The aim is to identify which of 9 crystals of space group Fd-3m has a bulk modulus of 172 GPa, within 9 GPa. The bulk modulus is calculated for one candidate at a time, using r2SCAN in VASP. Values of the volume per atom from earlier calculations are available for each candidate and are shown in the table below.

```
candidate  volume per atom (Å³)
MoO2                     11.514
SnS2                     23.650
WS2                      17.605
ZrS2                     23.830
NbW                      16.769
TaW                      16.820
VW                       14.626
SnTe2                    33.684
Nb                       18.695
```

In earlier results for crystals of space group Fd-3m, those with a larger volume per atom have mostly shown a lower bulk modulus. The search makes use of this relation when selecting candidates.

The first calculation is carried out for VW and yields a bulk modulus of 258 GPa.

Being above the target, this result points to a crystal with a larger volume per atom. Nb, whose volume per atom is 18.695 Å³, gives 178 GPa.

This crystal is therefore the one sought, and the search ends after two runs.